TaNbO5 (C2/m): control of the band gap by variation of the pressure

The pressure at which the band gap of TaNbO5 (C2/m) reaches 1.872 eV, within 0.008 eV, is determined from calculations with PBEsol in the unnamed plane-wave code. The set of settings for which runs are possible is limited to 0, 1.5, 3 and 6 GPa.

The first calculation, at 0 GPa, gives 1.837 eV. With the first run placed at the extreme setting and its value too low, all remaining candidates lay on one side. Of these, 3 GPa was calculated next and yielded 1.874 eV. This result meets the target within the tolerance. The search was accordingly concluded, two runs having been made in all.